At which strain along [110] under uniaxial stress does the band gap of SrC2 (I4/mmm) come to 1.60 eV, within 0.01 eV? Calculations with PBE in the unnamed plane-wave code answer the question. For this question, the data set offers runs at -3, -1.5, 0, +1.5 and +3 % and nowhere else.

At 0 %, the first calculation yields 1.70 eV. The value lies above the target. A single run cannot tell the direction, so we try +1.5 % next and obtain 1.73 eV. The last step goes the wrong way, so the next run moves to the other side, at −1.5 %. It gives 1.65 eV. The last two runs, joined by a straight line, point to about −3.4 %. The closest available setting, −3 %, gives 1.60 eV. This value falls within the tolerance of the target, so the search ends here after four runs.